A target lattice parameter b in crystals of space group P2/m that contain tin

Out of 16 crystals of space group P2/m that contain tin, we want the one with a lattice parameter b of 4.35 Å, give or take 0.05 Å. Each candidate gets its own SevenNet-l3i5 run in SevenNet.

The table lists the mean atomic mass for each candidate. We have those numbers already.

```
candidate,mean atomic mass (u)
Si3Sn,50.74
HfCd4SnO8,62.49
LiSn,62.82
Mg4ZnSnO6,31.44
Si2GeSnO8,31.29
SiSn3O8,42.68
HfZn4SnO8,49.05
GeSnTe2,111.63
Ni2CuAuSn4,106.59
MgSnPb4S6,97.01
GeSn3O8,46.40
Sn6Se5S,94.93
ScGaSnO5,39.17
Mg4HfSnO8,37.32
GaInSnO5,47.91
InAu2PdSn4,136.25
```

In crystals of space group P2/m that contain tin, earlier results link the two. A higher mean atomic mass mostly means a larger lattice parameter b. We let that steer the choice. First candidate: Si3Sn. Result: 4.05 Å. Below target. Next is LiSn, whose mean atomic mass is higher, at 62.82 u. We get 3.24 Å. The result for LiSn moved away from the target. That goes against the rule of thumb. So the mean atomic mass isn't all that counts. We keep going. Since the result is too low, I chose a crystal with a higher mean atomic mass next, namely InAu2PdSn4 (136.25 u), and it gives 4.35 Å. That is close enough to 4.35 Å. We are done after three runs.